## PrTiO3 (R-3c): the biaxial strain in the (0001) plane for a given strain normal to the plane

Wanted is the biaxial strain in the (0001) plane at which the strain normal to the plane of PrTiO3 (R-3c) comes to 0.96 %, give or take 0.20 %. The answer comes from calculations with PBE in VASP. Results can be obtained at -2, -1, +1 and +2 % only.

A first calculation at +1 % yields -0.90 %.

So far the value is too low. It is known that a crystal that is stretched in a plane usually gets thinner across it. This points to -1 % as the next setting. The result is 0.94 %.

This is within the tolerance. The search ends.